We search 9 crystals of space group Imm2 for a band gap of 4.71 eV, within 0.07 eV, calculating one candidate after another with PBE as implemented in Quantum ESPRESSO 7.5. Before these calculations, all structures were relaxed with PBEsol. The candidates and their known mean atomic mass are as follows.

| candidate | mean atomic mass (u) |
|---|---|
| CsAgP2S6 | 49.51 |
| Sc2Al2GaN5 | 28.36 |
| Sc2Al2GaSb5 | 82.24 |
| YScInN3 | 48.45 |
| Hf3Sn3N8 | 71.69 |
| Sc2Al2GaP5 | 36.85 |
| MgSiO3 | 20.08 |
| Sc2Al2GaAs5 | 58.82 |
| BaSrRu2O6 | 52.31 |

The choice is guided by earlier results for crystals of space group Imm2: those whose mean atomic mass is higher mostly have a band gap that is smaller. First up is Sc2Al2GaAs5, which gives 1.05 eV. The last result is too low, which points to a crystal with a lower mean atomic mass. For MgSiO3, with 20.08 u, we get 4.68 eV. This is the crystal we were looking for, so the search stops here.